The aim was to identify which of 10 films that contain antimony had an ionisation energy of 5.05 eV within 0.04 eV. Candidates were calculated one after the other with PBEsol in SIESTA. The following table lists the candidates together with their band gap, taken from earlier calculations.

```
candidate          crystal structure                    film  band gap (eV)
InAlSb2(11-20)                  P3m1                   4.5 Å          1.474
Al2GaSbAs2(11-20)               P3m1                   8.3 Å          0.852
CaZn2Sb2(11-20)                P-3m1                   4.4 Å          1.467
AlGa4SbAs4(010)                   Cm                   4.1 Å          1.568
Ga3InSbAs3(010)                   Cm                   4.2 Å          1.553
Ga2SbAs(11-20)                   R3m                   8.3 Å          0.833
Ga2InSb3(11-20)                 P3m1                   4.4 Å          1.106
K2Sn2SbAs(10-10)                   –  7 Å, Sb at the surface          0.251
AlGa2SbAs2(11-20)               P3m1                   8.2 Å          0.844
GaIn2BiSb2(010)                 Imm2                   9.2 Å          0.344
```

For films that contain antimony, earlier results indicated that the ionisation energy was mostly higher when the band gap was larger. The choice of candidates followed this trend.

The calculation for Ga2SbAs(11-20), the first candidate, yielded 4.66 eV.

As the result was too low, Ga2InSb3(11-20) followed, with a larger band gap of 1.106 eV. It gave 4.75 eV.

Since the value fell short of the target, the next candidate was chosen with a larger band gap. The calculation for CaZn2Sb2(11-20) (1.467 eV) yielded 4.53 eV.

The result for CaZn2Sb2(11-20) moved away from the target, contrary to the rule of thumb, so the band gap did not determine the outcome alone. The search continued. Since the value fell short of the target, the next candidate was chosen with a larger band gap. The calculation for AlGa4SbAs4(010) (1.568 eV) yielded 5.14 eV.

The last two results, joined by a straight line, pointed to a band gap of about 1.553 eV. Among those left, Ga3InSbAs3(010) was closest at 1.553 eV, and it gave 5.05 eV.

The search among crystals ended here, as this candidate matched the target within the tolerance.